Which of 12 crystals of space group P4/nmm that contain arsenic has a maximum atomic spin moment of 3.29 μB, to within 0.10 μB? The maximum atomic spin moment is obtained candidate by candidate from PBEsol calculations in GPAW.

Each candidate's volume per atom has been determined in earlier calculations. The values are as follows.

```
candidate,volume per atom (Å³)
CaMnAsF,16.3
LaFeAsO,16.8
VMnAs,13.5
NaMnAs,19.0
Co2As,11.8
LaCoAsO,16.8
Mn2As,13.2
BaMnAsF,20.5
MnPbAsF,18.2
YFeAsO,14.9
MnZnAs,16.4
KMnAs,23.2
```

Earlier results for crystals of space group P4/nmm that contain arsenic show that those with a larger volume per atom mostly have a larger maximum atomic spin moment. This trend guides the choice of candidates.

1. The first candidate is LaCoAsO, with a maximum atomic spin moment of 0.50 μB.
2. A result below the target calls for a crystal with a larger volume per atom. The next candidate, KMnAs (23.2 Å³), gives 3.40 μB.
3. As the result exceeds the target, the next candidate has a smaller volume per atom. This is BaMnAsF, at 20.5 Å³, which gives 3.34 μB.

The calculation for BaMnAsF gives 3.34 μB, which meets the target of 3.29 μB. The search required three runs.